The surface energy across films that contain gallium and the search for a target value

Goal: a surface energy of 1.98 J/m², within 0.05 J/m², among 10 films that contain gallium. Method: PET-OMAD-S+D3(BJ) in UPET 0.3.1, applied to one candidate after another. Earlier calculations give the mean nearest-neighbour distance of each candidate. The table lists these values.

```
candidate,crystal structure,film,mean nearest-neighbour distance (Å)
AlGaO3(0001),R-3,8.8 Å,1.850
Ga2In3AsP4(010),Imm2,8.1 Å,2.427
GaAlAs2(11-20),R3m,10.1 Å,2.423
GaN(10-10),wurtzite,11.0 Å,1.887
GaInN2(11-20),R-3m,9.5 Å,2.057
Al2GaAs3(11-20),P3m1,10.1 Å,2.423
GaInSbAs(11-20),P3m1,10.7 Å,2.521
GaAs(10-10),wurtzite,13.7 Å,2.409
AlGa2P3(100),I-4m2,3.9 Å,2.287
ScGaN2(100),Pmn2_1,5.0 Å,1.923
```

Among films that contain gallium, a larger mean nearest-neighbour distance mostly goes with a lower surface energy. Earlier results show this. It guides which candidate to try next.

The search begins with Ga2In3AsP4(010), which gives 0.97 J/m². Below the target, so we move to a smaller mean nearest-neighbour distance. ScGaN2(100) (1.923 Å) yields 1.96 J/m². The target was 1.98 J/m². This crystal meets it, so the search stops here.